Runs with r2SCAN in VASP 6.6.1 are used to find the share of Zn replaced by Cd at which the mean nearest-neighbour distance of HgZnTe2 (Cm) equals 2.762 Å within 0.007 Å. Calculations are available only at the following settings: 0, 33.3, 66.7 and 100 %.

At 33.3 %, the result is 2.731 Å. Since the result is too low and one run cannot tell the direction, a second run follows at 0 %. It gives 2.694 Å.

A straight line through the last two runs reaches the target at about 61 %. The nearest available setting is 66.7 %, which gives 2.761 Å. With this value inside the tolerance, no further runs are needed.